## Matching a wanted minimum direct gap with one of the crystals of space group P4/mmm

The task: among 11 crystals of space group P4/mmm, find one with a minimum direct gap of 2.000 eV, within 0.070 eV. Each candidate takes an r2SCAN calculation in GPAW, run one after another. Each candidate's formation energy is known from earlier calculations and is shown below.

```
candidate,formation energy (eV/atom)
Sr3Zr2HfO9,-3.5761
Ba3Ti2SnO9,-3.0589
ScTaSn2O6,-2.3718
K2PdF4,-2.3665
NaLaSn2O6,-2.3295
Ti2SnPb3O9,-2.1783
HfGeSO2,-1.7960
RbTlH2,0.1664
K2PtCl4,-1.5883
SrCaAsBr,-1.7695
Cs2HgPbBr6,-1.4516
```

For crystals of space group P4/mmm, earlier results suggest that the minimum direct gap is mostly smaller when the formation energy is higher. We let this guide the search.

1. Starting with K2PdF4, we get a minimum direct gap of 1.728 eV.
2. This lies below the target. A crystal with a lower formation energy comes next, namely ScTaSn2O6 (-2.3718 eV/atom), and the result is 1.960 eV.

So this is the crystal we wanted, found after two runs.